This section looks for the biaxial strain in the (111) plane at which the Fermi velocity of MnCo2Si (Heusler) comes to 5.09 ×10⁵ m/s (to within 0.01 ×10⁵ m/s). The calculations use PBEsol in VASP. Runs are possible at -2, -1, 0, +1 and +2 % and at no other settings.

At 0 %, the starting point, the result is 5.16 ×10⁵ m/s. The result exceeds the target, but it does not tell us which way to go. A second run at −1 % gives 5.19 ×10⁵ m/s. From the last two runs, a linear estimate places the target near +2.3 %. The run at +2 %, the nearest available, yields 5.09 ×10⁵ m/s. That is close enough to the target to count, and the search ends here.